This search covers 14 crystals of space group C2/c. The goal is a density of 2.8 g/cm³, within 0.2 g/cm³. Candidates are calculated one at a time with PET-MAD-S 1.6 in UPET 0.3.1.

The mean atomic mass is already known for each candidate. The table lists it.

```
candidate  mean atomic mass (u)
YWN3                         63
NaVO3                        24
Li2PbO3                      45
Sc3GaN4                      33
PtRu2                       132
RbReN2F2                     56
Zn2As3I                      80
Hg2As3I                     125
Cd2As3I                      96
RbLiF2                       33
TiGa2O5                      33
AlHgW2O8                     60
AlTlF4                       51
InAuS3                       82
```

The choice is guided by earlier results for crystals of space group C2/c. In those, the mean atomic mass and the density mostly increase together. A higher mean atomic mass therefore points to a higher density. The first calculation is for Sc3GaN4. It gives 5.0 g/cm³. This is too high. So we pick a crystal with a lower mean atomic mass: NaVO3, with 24 u. It gives 2.9 g/cm³. The result is close enough to the target. This crystal is the answer.